We search among 15 films that contain chromium for one with a maximum atomic spin moment of 3.345 μB. A difference of 0.080 μB is allowed. Each candidate is calculated in turn with PBEsol in GPAW. The mean nearest-neighbour distance of every candidate is known from earlier calculations. Here they are.

```
candidate        crystal structure                    film  mean nearest-neighbour distance (Å)
NaCrSe2(11-20)                R-3m                   5.6 Å                                 2.56
NbCrC2(001)                      –  9 Å, Cr at the surface                                 2.04
HfTiCrN3(010)                 Imm2                   6.5 Å                                 2.08
CrFeTeSe(11-20)               P3m1                   7.7 Å                                 2.43
CrCuSe2(11-20)                 R3m                   5.5 Å                                 2.37
Mn3CrTe4(10-10)              P-3m1                  10.7 Å                                 2.73
VCr2O6(001)               P4_2/mnm                   8.6 Å                                 1.79
CrCdTeS(11-20)                P3m1                   7.6 Å                                 2.49
CrCo2Si(110)               Heusler                   3.9 Å                                 2.34
CrTe(10-10)              NiAs type                   3.5 Å                                 2.75
CrCuS2(11-20)                  R3m                   6.9 Å                                 2.23
MnCrAl2Ge2(100)                  –  8 Å, Cr at the surface                                 2.48
CrSi2(0001)                 P6_222                   4.2 Å                                 2.43
CrAlCo2(110)               Heusler                   4.0 Å                                 2.28
CrPtTe4(10-10)               P-3m1                   3.4 Å                                 2.63
```

The mean nearest-neighbour distance helps us here. In earlier results for films that contain chromium, crystals with a larger mean nearest-neighbour distance mostly also had a larger maximum atomic spin moment. Our first choice is Mn3CrTe4(10-10). The calculated maximum atomic spin moment is 3.677 μB. This is too high. So we pick a crystal with a smaller mean nearest-neighbour distance: NaCrSe2(11-20), with 2.56 Å. It gives 2.927 μB. A linear estimate through the two most recent results gives a mean nearest-neighbour distance of about 2.65 Å. Of the candidates still available, CrPtTe4(10-10) lies nearest at 2.63 Å, and its result is 3.305 μB. With this crystal the search is complete.